The aim is to find, among 14 crystals that contain nitrogen, one with a density of 8.7 g/cm³ within 0.3 g/cm³. Candidates are calculated one after the other with PBEsol in VASP 6.6.1.

The table below gives the known mean atomic mass of every candidate.

```
candidate          mean atomic mass (u)
ZrTaN2 (P-6)                       75.0
GaIn5As3N3 (Cm)                    75.9
ZnH4SN2 (P2_1)                     16.2
Hf2Ti3CN4 (I4mm)                   56.9
Ga2PN (R3m)                        46.1
InB2PN2 (I-4m2)                    32.6
Na2NbNO6 (R32)                     24.9
ZrHfNbN3 (Imm2)                    67.4
MgPbN2 (R-3m)                      64.9
Zr3Hf3SiC2N3 (Cm)                  75.3
ZrTiNbN3 (Imm2)                    45.7
NaGeNO (Pca2_1)                    31.4
SrCa2SbN (P4/mmm)                  60.7
AlGa5As2N4 (P3m1)                  48.5
```

Earlier results for crystals that contain nitrogen show that those with a higher mean atomic mass mostly have a higher density. This trend guides the choice of candidates. A first calculation for ZrTaN2 gives 10.3 g/cm³. The result exceeds the target. The next candidate therefore has a lower mean atomic mass: MgPbN2 (64.9 u), which gives 8.7 g/cm³. This result lies within the tolerance, so this crystal is the one looked for.